The task is to find, among 11 crystals that contain sulfur, a crystal with a Young's modulus of 62.7 GPa, within 3.0 GPa. Candidates are calculated one at a time with PET-OMAD-S in UPET. The volume per atom of each candidate is known from earlier calculations and is listed below.

| candidate | structure | volume per atom (Å³) |
|---|---|---|
| GaInCu2S4 | I-42m | 19.46 |
| Sn3Te2S | P-3m1 | 28.30 |
| Mg4Te2SeS | Cm | 28.48 |
| Mg3Cd4Se5S2 | R3m | 26.26 |
| Mg4TeS3 | Pm-3m | 19.70 |
| ZnCuS2 | Pmc2_1 | 18.02 |
| Hg2SeS | P3m1 | 27.03 |
| GeSn2Se2S | P3m1 | 23.91 |
| Sb2PS2 | C2/m | 22.32 |
| HfWS4 | Imma | 18.93 |
| Zn2SeS | P4/mmm | 17.09 |

Among crystals that contain sulfur, those with a larger volume per atom have mostly had a lower Young's modulus in earlier results, and the search uses this as a guide.

The calculation for Zn2SeS, chosen first, gives a Young's modulus of 110.1 GPa. Too high. Moving to a larger volume per atom, the next candidate is GeSn2Se2S (23.91 Å³), with a result of 51.6 GPa. A straight line through the last two results puts the target at a volume per atom of about 22.62 Å³. Of the remaining candidates, Sb2PS2 comes nearest (22.32 Å³) and gives 60.7 GPa. The result agrees with the target of 62.7 GPa within the tolerance. The search ends with this crystal.